**Searching among crystals of space group Pm that contain nickel for a given shear modulus**

The search concerns 11 crystals of space group Pm that contain nickel. The aim is to find one with a shear modulus of 59.9 GPa ± 1.0 GPa, calculating the candidates one at a time with EAM in LAMMPS 22 Jul 2025. Values of the mean nearest-neighbour distance from earlier calculations are given below for all candidates.

```
candidate       mean nearest-neighbour distance (Å)
Fe3Ni5                                         2.50
AlNi2Cu3                                       2.54
TaCo3Ni3Mo                                     2.50
Fe2Co3Ni6Pt                                    2.48
NiCu8Ag6Pt                                     2.61
Fe3Co2Ni6Pd                                    2.49
Co3Ni3Pd2                                      2.52
FeCo2Ni2Pd3                                    2.57
Fe2Ni8PdPt                                     2.47
Co10NiPd5                                      2.53
Fe3Co3Ni3PdPt2                                 2.50
```

For crystals of space group Pm that contain nickel, earlier results indicate that the shear modulus is mostly lower where the mean nearest-neighbour distance is larger. This serves as a guide.

The calculation for Fe2Ni8PdPt, the first candidate, yields 62.4 GPa. A value above the target calls for a larger mean nearest-neighbour distance. The choice is Fe2Co3Ni6Pt, whose mean nearest-neighbour distance is 2.48 Å, and its result is 65.8 GPa. The value for Fe2Co3Ni6Pt went against the rule of thumb, away from the target. This shows that the mean nearest-neighbour distance does not account for everything. The search carries on. A value above the target calls for a larger mean nearest-neighbour distance. The choice is Fe3Ni5, whose mean nearest-neighbour distance is 2.50 Å, and its result is 59.7 GPa. The result matches the target of 59.9 GPa within the tolerance. This crystal is the one looked for.